Which of these 11 crystals that contain gallium has a minimum direct gap of 1.246 eV, within 0.090 eV? We calculate the minimum direct gap one candidate at a time with SCAN in VASP. Before these calculations, the structures had been relaxed with PBEsol. For all candidates the mean atomic mass is known in advance:

| candidate | structure | mean atomic mass (u) |
|---|---|---|
| Ga5InN6 | P3m1 | 45.62 |
| Al2GaInO6 | Cm | 33.45 |
| GaInO3 | R-3 | 46.51 |
| Al2Ga3Sb4As | Cm | 82.51 |
| K2GaTlBr6 | Fm-3m | 83.17 |
| GaIn3N4 | Cm | 58.78 |
| Ga5InAs6 | P3m1 | 76.08 |
| Ga5InP6 | P3m1 | 54.11 |
| GaInSbP | P3m1 | 84.32 |
| YSc3Ga3N7 | R3m | 37.93 |
| Ga5SbAs2P2 | I-4m2 | 68.22 |

Among crystals that contain gallium, a higher mean atomic mass has mostly gone with a smaller minimum direct gap in earlier results. That guides which candidate we try.

1. First up is GaInO3, which gives 2.514 eV.
2. That is too high, so the next pick has a higher mean atomic mass: Ga5SbAs2P2, at 68.22 u. It gives 0.717 eV.
3. Drawing a line through the last two points, the target sits near a mean atomic mass of 61.83 u. GaIn3N4 comes closest with 58.78 u and gives 0.272 eV.
4. GaIn3N4 went the wrong way despite its mean atomic mass. So mean atomic mass alone does not decide it, and the search goes on. Since that is too low, we choose Ga5InP6, with a lower mean atomic mass of 54.11 u, and obtain 1.209 eV.

That is close enough to 1.246 eV. This crystal is the answer, and the search took four runs.